Setting the minimum direct gap of Sr2ZrSnO6 (P4/m) by varying the biaxial strain in the (001) plane

We look for the biaxial strain in the (001) plane that brings the minimum direct gap of Sr2ZrSnO6 (P4/m) to 3.58 eV, allowing a tolerance of 0.02 eV. The calculations use PBEsol in VASP. Since calculations could be done at -1, 0, +1 and +2 % only, the question must be answered among these values.

Starting at +1 %, we find 3.70 eV. The value is above the target. With only one point we cannot tell the direction, so we try +2 % as well, which gives 3.57 eV. The run at +2 % gives 3.57 eV and so meets the target. In total we needed two runs.